So we have 11 crystals that contain phosphorus to pick from. Target effective electron mass: 0.391 mₑ, tolerance 0.020 mₑ. Calculations are PBEsol in VASP, one crystal at a time. We already know the minimum direct gap of each candidate from earlier calculations. Here they are.

```json
[
  {"candidate": "AgPO3", "structure": "R3m", "minimum direct gap (eV)": 1.329},
  {"candidate": "Ga3AsP2", "structure": "I-4m2", "minimum direct gap (eV)": 1.275},
  {"candidate": "Al3In2AsP4", "structure": "R3m", "minimum direct gap (eV)": 1.570},
  {"candidate": "Cs4HgP2", "structure": "R-3m", "minimum direct gap (eV)": 1.139},
  {"candidate": "YPO4", "structure": "P6_222", "minimum direct gap (eV)": 5.540},
  {"candidate": "Be2GeSnP4", "structure": "I-4", "minimum direct gap (eV)": 1.043},
  {"candidate": "Ga5As3P2", "structure": "R3m", "minimum direct gap (eV)": 0.829},
  {"candidate": "In5SbP4", "structure": "I-4", "minimum direct gap (eV)": 0.320},
  {"candidate": "LiBeP", "structure": "P4/nmm", "minimum direct gap (eV)": 1.523},
  {"candidate": "LiCdPO4", "structure": "Pnma", "minimum direct gap (eV)": 3.316},
  {"candidate": "Li3PO4", "structure": "I-42m", "minimum direct gap (eV)": 6.508}
]
```

In crystals that contain phosphorus, earlier results link the two. A larger minimum direct gap mostly means a larger effective electron mass. We let that steer the choice.

Start with Cs4HgP2. It comes out at 0.304 mₑ.

Below target. Next is Al3In2AsP4, whose minimum direct gap is larger, at 1.570 eV. We get 0.347 mₑ.

That's below the target. We go for a larger minimum direct gap: LiCdPO4, with 3.316 eV. Result: 0.446 mₑ.

Here is where the search stands after three runs. Going by the results and the rule that guided us, the crystal we want should have a minimum direct gap between 1.570 eV and 3.316 eV. No candidate left to try sits in that window. The closest result was for Al3In2AsP4, with 0.347 mₑ.